### Finding the biaxial strain in the (0001) plane that gives Ca4Cd4As3PCl4 (P-6m2) a chosen volume per atom

For Ca4Cd4As3PCl4 (P-6m2), the volume per atom depends on the biaxial strain in the (0001) plane. The search seeks a volume per atom of 28.865 Å³, within 0.040 Å³. The calculations use GPAW with PBE. The possible settings are -0.5, 0, +0.5 and +1 %. Values between them were not calculated.

A first calculation at +0.5 % yields 29.105 Å³. The last result was too high. In general, stretching a crystal usually gives it more volume. This led to -0.5 % as the next setting, with a result of 28.599 Å³.

The last two runs define a straight line. It meets the target at about +0.03 %. The next run is at 0 %, the nearest setting. The result is 28.851 Å³. The result lies within the tolerance. No further runs were needed.